Which of these 12 crystals of space group P4/mmm has a phonon-limited resistivity at 300 K of 5 μΩ cm, within 1 μΩ cm? We calculate the phonon-limited resistivity at 300 K one candidate at a time with PBEsol in the unnamed plane-wave code.

From previous calculations we know the Drude plasma energy for every candidate. Here they are:

\begin{tabular}{lr}
\hline
candidate & Drude plasma energy (eV) \\
\hline
NiPdSi4 & 5.5 \\
Ti3Ru2W & 5.8 \\
AlCo2W & 4.7 \\
VWGe4 & 3.5 \\
Al3NiRu2 & 5.4 \\
WMoSi2Ge2 & 2.6 \\
TiRu2Ge & 3.5 \\
NbMo2 & 7.7 \\
Al3Ni2Pt & 6.6 \\
LiMg & 7.0 \\
AgIr2W & 7.1 \\
MgNbPt2 & 5.5 \\
\hline
\end{tabular}

Previous calculations on crystals of space group P4/mmm show a pattern: where the Drude plasma energy is higher, the phonon-limited resistivity at 300 K is mostly lower. This steers our choice.

The first candidate is Al3Ni2Pt, and it gives 11 μΩ cm.

The value is too high, so we went for NbMo2, which has a higher Drude plasma energy of 7.7 eV. It gives 5 μΩ cm.

So this is the crystal we were looking for, and the search ends after two runs.